### Crystals of space group P4mm screened by minimum direct gap

Starting from 10 crystals of space group P4mm, candidates were calculated one by one with HSEsol in the unnamed code to find one with a minimum direct gap of 1.5 eV, within 0.1 eV. The structures used here had first been relaxed with PBE. Each candidate's mean atomic mass was known beforehand, as listed here.

```
candidate  mean atomic mass (u)
InBiO2                     88.9
BaTiO3                     46.6
KTaBi2O6                   73.4
AgBiO2                     87.2
KLa2TaO6                   59.4
KSc2TaO6                   40.6
PbTiO3                     60.6
SrTiO3                     36.7
KTaAl2O6                   37.0
CaTiO3                     27.2
```

The choice of the next candidate was guided by earlier results for crystals of space group P4mm: in these, a higher mean atomic mass was mostly found together with a smaller minimum direct gap.

SrTiO3 was taken as the first candidate. Its minimum direct gap was 3.8 eV. The result was above the target, and the next candidate was chosen with a higher mean atomic mass. This was AgBiO2 (87.2 u), which gave 1.5 eV. This crystal met the target of 1.5 eV and was therefore the one sought.